The search covers 15 crystals of space group Pm, looking for an effective electron mass of 0.37 mₑ with a tolerance of 0.02 mₑ. Each candidate is calculated separately with GLLB-SC in GPAW. Structural relaxation preceded these calculations and used PBE. The table below lists the minimum direct gap of every candidate, taken from earlier calculations.

| candidate | minimum direct gap (eV) |
|---|---|
| SiGe3Sn2N8 | 2.54 |
| Ga3AlN4 | 3.62 |
| Mg4Te2SeS | 3.43 |
| HfSi5N8 | 5.08 |
| Si5GeN8 | 6.23 |
| Hf3Si3N8 | 4.01 |
| HfSiGeN4 | 3.71 |
| GeSn5N8 | 1.19 |
| SiGeSnN4 | 2.91 |
| AlIn3N4 | 1.03 |
| Ge3SnTe2SeS | 1.34 |
| Al2GaInN4 | 2.83 |
| MgHg3SeS3 | 0.72 |
| Na2SbH2Cl | 1.68 |
| Cd3HgSe2S2 | 0.97 |

Among crystals of space group Pm, a larger minimum direct gap mostly goes with a larger effective electron mass, according to earlier results. The search uses this trend to pick the next candidate.

The first candidate is AlIn3N4, with an effective electron mass of 0.11 mₑ.

The value is too low, which points to a larger minimum direct gap. The next candidate, SiGeSnN4 at 2.91 eV, gives 0.29 mₑ.

A linear estimate from the last two results places the target near a minimum direct gap of 3.75 eV. The closest remaining candidate is HfSiGeN4 (3.71 eV), which yields 0.38 mₑ.

The search therefore ends here, with this crystal as the one sought.